This memo tracks a search: for HfWTe4 (single layer), what biaxial strain in its plane brings the mean nearest-neighbour distance to 2.7881 Å within 0.0004 Å? Each run uses MACE-MPA-0 in MACE 0.3.16. The settings available for runs are 0, +0.5, +1 and +1.5 %, and only those.

Our first run is at +0.5 %. It comes out at 2.7909 Å.

So far the result is too high. We know that stretching a crystal usually moves its atoms apart, so that points to 0 % as the next setting. It gives 2.7882 Å.

That is inside the tolerance, so the search stops here after two runs.